**Selecting crystals that contain magnesium by longitudinal speed of sound**

Goal: find, among 8 crystals that contain magnesium, a crystal whose longitudinal speed of sound is within 0.1 km/s of 5.5 km/s. The longitudinal speed of sound of each candidate is calculated separately with r2SCAN in the unnamed code.

The table below lists the mean nearest-neighbour distance of every candidate, taken from earlier calculations.

```
candidate,mean nearest-neighbour distance (Å)
MgSc2HfO6 (R3),2.048
SrMgSi (P-6m2),2.921
MgHfAl2O6 (R3),1.904
Mg6TeSe5 (C2/m),2.710
Mg2TeSe (R3m),2.634
Mg6Te5Se (C2/m),2.866
Mg2Sb3AsO12 (Cmm2),1.933
MgZnS2 (P3m1),2.365
```

Earlier results for crystals that contain magnesium show that those with a larger mean nearest-neighbour distance mostly have a lower longitudinal speed of sound. This guides the choice of candidates.

The search begins with Mg2Sb3AsO12, which gives 7.7 km/s. The result exceeds the target. Moving to a larger mean nearest-neighbour distance, we take Mg2TeSe (2.634 Å), which gives 4.2 km/s. The last two results, on a straight line, place the target near a mean nearest-neighbour distance of 2.374 Å. We take MgZnS2, the closest of the rest at 2.365 Å, and obtain 5.8 km/s. No untried candidate has a mean nearest-neighbour distance between 2.365 Å and 2.634 Å, the range that the results and the search rule point to. The search therefore ends without a result after three runs. The closest computed value was MgZnS2's, 5.8 km/s.